The task was to determine at which pressure TiRu (CsCl type) has a Fermi velocity of 7.529 ×10⁵ m/s to within 0.009 ×10⁵ m/s. I answered it with LDA runs in Elk. Structural relaxation was done separately, with PBEsol, before these runs. Only the settings 0, 1.5, 3, 4.5 and 6 GPa are open to me for calculations.

At 4.5 GPa, the first result was 7.487 ×10⁵ m/s.
With the value too low and only one run done, I chose 6 GPa as a probe. It gave 7.533 ×10⁵ m/s.
The result lies within the tolerance of the target, so no further runs are needed.
By interpolation between the runs, the value would equal 7.529 ×10⁵ m/s at about 5.87 GPa.